# Finding the biaxial strain in the (001) plane that gives TaCuS3 (Pnma) a chosen in-plane stress

Calculations with PBEsol in SIESTA 5.4.2 are used to find the biaxial strain in the (001) plane at which TaCuS3 (Pnma) has an in-plane stress of 2.10 GPa. A deviation of up to 0.20 GPa is accepted. Runs can only be done at -2, -1, +1 and +2 %.

Starting at +1 %, the calculation gives 1.14 GPa. So far the result is too low. It is known that more stretching needs more tensile stress. This points to +2 % as the next setting, which gives 2.18 GPa. This result is close enough to the target, so no further run is needed.